**Search over share of N replaced by C for a target density of states near the Fermi level in TiNbN2 (P4/mmm)**

At what share of N replaced by C does the density of states near the Fermi level of TiNbN2 (P4/mmm) come to 0.400 states/eV per atom, within 0.007 states/eV per atom? To answer this, we carried out MS2 calculations with VASP. Before these calculations, the structures were relaxed with a different method, LDA. The setting can take only the values 0, 25, 50, 75 and 100 %, and no other values were available for the calculations.

We started at 0 %, which gives 0.436 states/eV per atom.

Because the first run was made at an extreme setting and its value came out too high, the search can move in one direction only. With 50 %, the result is 0.326 states/eV per atom.

A straight line through the last two runs reaches the target at about 16 %. The nearest available setting is 25 %, which gives 0.398 states/eV per atom.

At 25 %, the result of 0.398 states/eV per atom lies within the tolerance, and the search ends after three runs.